## Selection of a crystal of prescribed minimum direct gap from crystals that contain rubidium

For 13 crystals that contain rubidium, the minimum direct gap is computed candidate by candidate with PBEsol in CP2K 2026.2 until one reaches 1.823 eV within 0.100 eV. Geometries were taken from a preceding r2SCAN relaxation. The mean atomic mass of each candidate is known beforehand and listed below.

```
candidate              mean atomic mass (u)
RbAuH2S2 (Pm)                          58.1
RbSrCO3F (P-6m2)                       36.0
RbKNb2O6 (R3m)                         40.6
Rb2PdCl6 (Fm-3m)                       54.5
Rb2Pd3Se4 (Fddd)                       89.6
Rb2AgBiBr6 (Fm-3m)                     96.7
Rb2YAgCl6 (Fm-3m)                      58.0
Rb2SnBr6 (Fm-3m)                       85.5
RbK2Cl3 (Immm)                         45.0
Rb2TiCu2S4 (P4_2/mcm)                  52.7
Rb2TaNbO6 (Fm-3m)                      54.1
Rb3BrO (Pm-3m)                         70.5
Rb2PdBr6 (Fm-3m)                       84.1
```

For crystals that contain rubidium, a smaller minimum direct gap is mostly found together with a higher mean atomic mass, according to earlier results. Candidates are chosen accordingly. Starting with Rb2Pd3Se4, the minimum direct gap is 0.916 eV. The result is too low. Next is a crystal with a lower mean atomic mass: Rb3BrO, with 70.5 u. It gives 0.264 eV. The value for Rb3BrO does not follow the expected dependence on mean atomic mass. The search proceeds with the remaining candidates. To bring the value up, we select Rb2TiCu2S4, whose mean atomic mass of 52.7 u is lower, and obtain 1.844 eV. This crystal is therefore identified as the one sought, and no further candidates are examined.